We search 12 single layers that contain tellurium for an effective hole mass of 0.118 mₑ, within 0.020 mₑ. Candidates are calculated one by one with rVV10 in the unnamed plane-wave code. Each candidate's minimum direct gap, taken from earlier calculations:

| candidate | minimum direct gap (eV) |
|---|---|
| ThTe3 | 0.8 |
| PbAs2Te2Se2 | 0.9 |
| SnBiSbTe4 | 0.8 |
| GeBiTe3 | 1.1 |
| BiSbTeSe2 | 1.1 |
| ScInTe3 | 0.6 |
| WTe2 | 1.0 |
| SiBiTe3 | 1.5 |
| MoTe2 | 1.0 |
| ScSbTe2Se | 1.1 |
| TiGeTe6 | 0.4 |
| Bi2Te3 | 1.0 |

Earlier results on single layers that contain tellurium show minimum direct gap and effective hole mass rising together in most cases. So a larger minimum direct gap points to a larger effective hole mass.

Starting with GeBiTe3, we obtain 0.761 mₑ.

The result exceeds the target, so a smaller minimum direct gap is needed. TiGeTe6 has 0.4 eV and gives 0.131 mₑ.

This crystal fits. No further candidate is needed.